At which strain along [001] under uniaxial stress does the mean nearest-neighbour distance of Ti3IrSi4 (Pm) reach 2.4988 Å, within 0.0006 Å? This question is answered by calculations with PET-OMat-S in UPET 0.3.1. Each run must use one of the following settings: -3, -2, -1 and 0 %.

Starting at 0 %, the value comes out as 2.4907 Å. An extreme setting was tried first. Its result falls short of the target, which leaves settings on one side only. Next: -2 %, with 2.4985 Å. This result lies within the tolerance of the target, and the search ends here.